The aim is to locate the strain along [001] under uniaxial stress for which HfO2 (P4_2/nmc) has a mean nearest-neighbour distance of 2.0572 Å, accurate to 0.0009 Å, and UPET calculations at the PET-OMAD-S level serve this purpose. It should be kept in mind that the available settings are limited to -1.5, 0, +1.5 and +3 %.

Starting at 0 %, one obtains 2.0515 Å. The result falls short of the target, but one run alone does not reveal which way to move, so a further calculation at +1.5 % follows and gives 2.0455 Å.

Linear estimation from the two most recent results places the target near -1.4 %. The closest setting on offer is -1.5 %, where the result is 2.0575 Å. As this result falls within the tolerance around the target of 2.0572 Å, the search stopped at this point.